Among 14 crystals of space group C2/m, we look for a volume per atom of 19.6 Å³ with a tolerance of 1.0 Å³. The volume per atom of each candidate is calculated with PBEsol in VASP, one at a time. The mean atomic mass is known for all candidates and is given below.

```
candidate    mean atomic mass (u)
V2H                            34
Al3Cu2                         42
Sn                            119
Ga2O3                          37
Mg9Bi2Sb4                      75
WSeS                           98
MoSi2                          51
SnO2                           50
HgC2S2N2                       45
LiHF2                          11
NaI                            75
Ba4ZrHf3O12                    68
Cs                            133
GaP                            50
```

Among crystals of space group C2/m, a higher mean atomic mass mostly goes with a larger volume per atom, as earlier results show. We use this to choose among the candidates.

The first candidate is Cs. Its volume per atom comes out as 115.6 Å³. The result is above the target. The next choice is a crystal with a lower mean atomic mass: LiHF2, at 11 u. It gives 8.4 Å³. Linear estimate: a mean atomic mass of about 24 u. Nearest candidate left: V2H, with 34 u. Result: 9.3 Å³. The value is short of the target, so a crystal with a higher mean atomic mass comes next. For HgC2S2N2, with 45 u, the result is 20.0 Å³. No further crystals need to be checked, because this result is within the tolerance. This crystal is the one that was looked for.